### Setting the share of Ag replaced by Cu to reach a chosen lattice parameter a in InAgS2 (Ama2)

This section looks at the lattice parameter a of InAgS2 (Ama2). We look for the share of Ag replaced by Cu where it equals 7.91 Å, within 0.02 Å. All runs use PBEsol in CP2K. Only the following settings are possible for the runs: 0, 25, 50, 75 and 100 %.

The first result, at 25 %, is 8.08 Å.

The result is too high. One run is not enough to show the direction. So we also run at 75 %, which gives 7.91 Å.

This result is within the tolerance. The search took two runs in total.